Which share of S replaced by Se gives CaS (rock salt) the wanted transverse speed of sound

The transverse speed of sound of CaS (rock salt) depends on the share of S replaced by Se. Which share of S replaced by Se gives 3.170 km/s, within 0.050 km/s? PBEsol calculations in Quantum ESPRESSO 7.5 are used to find out. Runs are available only at 0, 25, 50, 75 and 100 %.

At 100 %, the first run gives 2.984 km/s. Since the first value was too low and came from an end setting, the search can only move one way. It moves to 75 %, which gives 3.167 km/s. This meets the target of 3.170 km/s. No further runs.